For TiO2 (P4_2/mnm), which biaxial strain in the (001) plane gives a strain normal to the plane of 1.1 %, to within 0.1 %? Calculations with MACE-MPA-0+D3(BJ), run in MACE, will tell us. The runs are restricted to -1.5, -0.75, +0.75 and +1.5 %, and no other settings can be used.

The first calculation is made at -0.75 % and gives 0.5 %. The value so far is too low. Since a crystal that is stretched in a plane usually gets thinner across it, the next setting should be -1.5 %, which gives 1.1 %. This is within the tolerance, so the search stops here.